At which biaxial strain in the (10-10) plane does the mean nearest-neighbour distance of ZrNb5N6 (R32) reach 2.2186 Å, within 0.0020 Å? Calculations with PBEsol in Quantum ESPRESSO answer this. Runs are possible only at 0, +1.5, +3 and +4.5 %.

The first run, at 0 %, gives 2.1827 Å. The current value is too low. Since stretching a crystal usually moves its atoms apart, the next run uses +3 %, which gives 2.2088 Å. The last two runs give a linear estimate of about +4.1 %, so the next run is at +4.5 %, the nearest available setting. It gives 2.2190 Å. This is within the tolerance, so the search ends.